**Finding the pressure that gives ScAl3 (Cu3Au type) the desired elastic constant C44**

The aim here is to find the pressure at which the elastic constant C44 of ScAl3 (Cu3Au type) reaches 119 GPa within 3 GPa, using PBEsol calculations in VASP. Runs are available at 0, 5, 10, 15 and 20 GPa and at no other settings, which means the setting in question can only be one of these.

At 0 GPa, the first value obtained is 76 GPa. With the first run placed at an extreme setting and its result too low, the remaining choices all lay on one side of it. The search therefore continued with 5 GPa, and the result there was 91 GPa.

Drawing a straight line through the two most recent points puts the target at roughly 14.3 GPa, and the run at 15 GPa, the nearest available setting, yields 117 GPa. The result is within the tolerance of the target, which concludes the search.